**On the strain along [100] under uniaxial stress required for a prescribed density of states near the Fermi level of TiTa (Cmmm)**

For TiTa (Cmmm), the strain along [100] under uniaxial stress is sought at which the density of states near the Fermi level comes to 1.719 states/eV per atom, with a tolerance of 0.005 states/eV per atom. The runs are PBEsol+SOC calculations performed in FLEUR. All values refer to crystal structures that had been relaxed with PBE in an earlier step. Within the present scheme, calculations are possible exclusively at -2.4, -1.2, 0, +1.2 and +2.4 %.

The initial run is made at 0 % and yields 1.771 states/eV per atom. This is too high, and a single run does not show in which direction to move. A second run is therefore made at +1.2 %, giving 1.795 states/eV per atom. A straight line through the last two runs reaches the target at about -2.6 %. The nearest available setting, -2.4 %, gives 1.720 states/eV per atom. Since this is within the tolerance, the search terminates here, having required three runs.

The following table collects all runs described above, in chronological order.

```
strain (%),DOS within 0.2 eV of the Fermi level (states/eV per atom)
0,1.771
1.2,1.795
-2.4,1.720
```